Among 14 films with (100) faces that contain oxygen, we look for one whose ionisation energy is 6.2 eV, allowing 0.2 eV. Each candidate's ionisation energy is calculated in turn using r2SCAN in the unnamed plane-wave code. The geometries were taken from an earlier relaxation with PBEsol, a method different from the one used here.

Earlier calculations provide the band gap for each of the candidates, which we collect in the table below.

```
candidate          crystal structure                     film  band gap (eV)
GaInO3(100)                        –  13 Å, In at the surface            2.5
TiWO4(100)                      Imm2                    8.0 Å            0.2
CuBiTeO(100)                  P4/nmm                    8.0 Å            0.2
HfTiO4(100)                     C2/m                    6.0 Å            4.2
Y2O3(100)                       C2/m                    4.5 Å            3.6
Mg9Zn4Sn2O15(100)                  –  13 Å, Sn at the surface            0.9
RuWO4(100)                   P-42_1m                    7.1 Å            0.3
TiVO4(100)                   P-42_1m                    9.1 Å            0.3
GdGa2InO6(100)                     –  13 Å, Gd at the surface            2.4
Li2VAlO4(100)                      –   10 Å, V at the surface            0.9
Sr2ZrHfO6(100)                  I4/m                    8.6 Å            4.2
ScGa2InO6(100)                     –  13 Å, Sc at the surface            3.1
HfSiO4(100)                   Pmn2_1                    6.0 Å            4.6
AlGa2InO6(100)                     –  13 Å, Al at the surface            2.6
```

Within films with (100) faces that contain oxygen, those with a larger band gap have in earlier results mostly shown a higher ionisation energy, so the band gap serves as a guide when choosing among the candidates.

CuBiTeO(100) is calculated first, and its ionisation energy is 3.9 eV. As this falls short, the next choice is GaInO3(100), whose band gap of 2.5 eV is larger, and its result is 7.0 eV. Drawing a straight line through the last two results, we expect the target near a band gap of 1.9 eV. The closest remaining candidate is GdGa2InO6(100) (2.4 eV), which yields 6.2 eV. This crystal satisfies the target of 6.2 eV, which ends the search.